Adjusting biaxial strain in the (0001) plane to reach a target mean nearest-neighbour distance in InAlN2 (P3m1)

This section reports on a search for the biaxial strain in the (0001) plane at which InAlN2 (P3m1) attains a mean nearest-neighbour distance of 1.9503 Å, with a tolerance of 0.0007 Å. All runs use r2SCAN+D3(BJ) in the unnamed code. Only the settings 0, +0.5, +1 and +1.5 % are open to calculation in the present work.

The initial run was made at 0 % and produced 1.9451 Å. The value obtained so far is too low. Since stretching a crystal usually moves its atoms apart, the next run was made at +1 %, which gives 1.9519 Å.

Since the target falls between the values obtained at 0 % and +1 %, an intermediate setting, +0.5 %, was chosen next. The result was 1.9485 Å. The search ends without a setting that satisfies the tolerance. The target of 1.9503 Å falls between the results for the adjacent settings +0.5 % and +1 %, and both remain outside the tolerance. Of these, +1 % comes closest, giving 1.9519 Å. A straight line between the two results would reach the target at about +0.76 %.